Among 12 crystals that contain mercury, I looked for one with a maximum zone-centre phonon frequency without LO shift of 208 cm⁻¹ within 10 cm⁻¹, calculating the maximum zone-centre phonon frequency without LO shift with Stillinger-Weber in LAMMPS for one candidate at a time.

The table below gives the known mean atomic mass of every candidate.

| candidate | mean atomic mass (u) |
|---|---|
| Cd4HgS5 (R3m) | 81 |
| Zn5HgSe6 (P3m1) | 83 |
| Hg4TeS3 (P-4m2) | 128 |
| Hg2SeS (P6_3mc) | 128 |
| ZnCdHg4Te6 (Cm) | 145 |
| CdHg2Se3 (P3m1) | 125 |
| Zn5HgSe2S4 (Cm) | 68 |
| Hg5SeS4 (Cm) | 121 |
| Cd4HgTe5 (I-4) | 129 |
| Zn3Hg3Se2S4 (P3m1) | 90 |
| Cd4HgTe5 (R3m) | 129 |
| Zn5HgS6 (P3m1) | 60 |

For crystals that contain mercury, previous results indicate that the maximum zone-centre phonon frequency without LO shift is mostly lower when the mean atomic mass is higher. This guided my selection. My first calculation was for Zn5HgS6, giving 465 cm⁻¹. Since the result is above the target, the next candidate was Cd4HgTe5 (I-4), with a higher mean atomic mass of 129 u. This gave 200 cm⁻¹. This matches the target of 208 cm⁻¹ within the tolerance, so the search ended here after two runs.